Which of 10 crystals of space group P-3m1 has a transverse speed of sound of 4.207 km/s, within 0.100 km/s? The transverse speed of sound is calculated for one candidate at a time, with r2SCAN in the unnamed plane-wave code.

The mean atomic mass of each candidate is already known and is listed below.

\begin{tabular}{lr}
\hline
candidate & mean atomic mass (u) \\
\hline
HfTi2CN2 & 52.37 \\
Ta2NbGe3 & 112.12 \\
Sc2InN3 & 41.13 \\
TaMo2C2N & 68.48 \\
Eu3Te2S & 123.86 \\
CuAgSn2 & 102.21 \\
Pb3Te2S & 151.48 \\
AgAuSn2 & 135.56 \\
K3NaTe2O8 & 37.39 \\
K3NaSe2O8 & 30.44 \\
\hline
\end{tabular}

For crystals of space group P-3m1, earlier results indicate that the transverse speed of sound mostly falls as the mean atomic mass rises. Candidates were therefore chosen on this basis.

The calculation for the first candidate, Eu3Te2S, yields 2.112 km/s. With the result too low, HfTi2CN2 is taken next, as its mean atomic mass of 52.37 u is lower. It gives 4.735 km/s. A straight line through the last two results puts the target at a mean atomic mass of about 66.76 u. Of the remaining candidates, TaMo2C2N comes closest (68.48 u), and it gives 3.719 km/s. Outcome of the search: no match found. The interval from 52.37 u to 68.48 u in mean atomic mass was pointed to by the data and by the selection rule, and no untried candidate is located there. The closest value, 3.719 km/s, belongs to TaMo2C2N.